Target: a band gap of 4.6 eV, within 0.2 eV, among 10 crystals that contain tin. Each candidate is calculated in turn with mBJ in VASP 6.6.1. A separate PBEsol relaxation preceded these calculations.

For guidance, the already known mean atomic mass of every candidate is tabulated below.

| candidate | structure | mean atomic mass (u) |
|---|---|---|
| HfSn3O8 | C222 | 55 |
| Ge5Sn2Te7 | C2/m | 107 |
| SnC2O6 | C2 | 27 |
| Si3SnO8 | Cmmm | 28 |
| SiSn3O8 | R-3 | 43 |
| ZnSnO3 | R32 | 46 |
| MgCdSn2As4 | I-4 | 84 |
| SiGeSn2N4 | Cm | 49 |
| Sr3HfSnO7 | I4mm | 56 |
| Cs2SnPbI6 | P4/m | 135 |

Among crystals that contain tin, a higher mean atomic mass has mostly gone with a smaller band gap in earlier results. The choice is guided by this. For SiGeSn2N4, taken first, the band gap is 1.0 eV. Too low. Next comes SnC2O6, whose mean atomic mass is lower (27 u). Result: 4.6 eV. This crystal meets the target. The search was completed in two runs.